**Searching among crystals that contain indium for a given band gap**

Which of 9 crystals that contain indium has a band gap of 1.523 eV, within 0.090 eV? The band gap is calculated for one candidate at a time with HSE06 in VASP. The calculations start from structures that had already been relaxed with r2SCAN.

The candidates and their known mean atomic mass are as follows:

<table>
<tr><th>candidate</th><th>mean atomic mass (u)</th></tr>
<tr><td>YSc2In2N5 (R-3m)</td><td>47.85</td></tr>
<tr><td>In4Bi3Sb (P-43m)</td><td>151.00</td></tr>
<tr><td>Al2GaIn5Sb2N6 (Pm)</td><td>64.08</td></tr>
<tr><td>AlIn4Sb5 (I-4m2)</td><td>109.51</td></tr>
<tr><td>AlInCu2O4 (P-3m1)</td><td>41.61</td></tr>
<tr><td>Sc2AlInO6 (R3)</td><td>32.77</td></tr>
<tr><td>Sr4AlIn3Sn4 (P3m1)</td><td>99.73</td></tr>
<tr><td>Al2GaInSb4 (P1)</td><td>90.69</td></tr>
<tr><td>Al2InSb3 (I-4m2)</td><td>89.01</td></tr>
</table>

The choice is guided by a trend seen in earlier results for crystals that contain indium: those with a higher mean atomic mass mostly show a smaller band gap.

1. The calculation for Al2GaInSb4, the first candidate, gives 1.078 eV.
2. To bring the value up, a crystal with a lower mean atomic mass is chosen: Al2InSb3, at 89.01 u. It gives 1.542 eV.

This is the crystal the search was looking for, found after two runs.